Target: a band gap of 1.2 eV, within 0.1 eV. Candidates: 11 crystals that contain indium. Method: PBEsol+D3 in GPAW 26.7.0, one candidate per run. Values of formation energy for each candidate, from earlier calculations, are listed below.

```
candidate,structure,formation energy (eV/atom)
Al3InO6,R3,-2.7292
AlGaInSb3,P3m1,-0.0773
AlGaInN3,P3m1,-0.6391
GaInSe2,P-3m1,-0.5116
AlIn2AsP2,Imm2,-0.3154
GaInS2,R3m,-0.6518
AlIn2Sb2P,I-4m2,-0.1114
GaIn3P4,P-43m,-0.2525
In2BiAs,P-4m2,-0.0329
ZnIn4CdS8,F-43m,-0.7483
GaIn2AsP2,Imm2,-0.2592
```

In earlier results for crystals that contain indium, formation energy and band gap mostly change in opposite directions. Candidates are chosen accordingly. The search starts with AlIn2Sb2P, which gives 0.3 eV. Since the value is below the target, ZnIn4CdS8 is chosen next for its lower formation energy of −0.7483 eV/atom. It yields 1.3 eV. This meets the target of 1.2 eV, so the search ends with this crystal after two runs.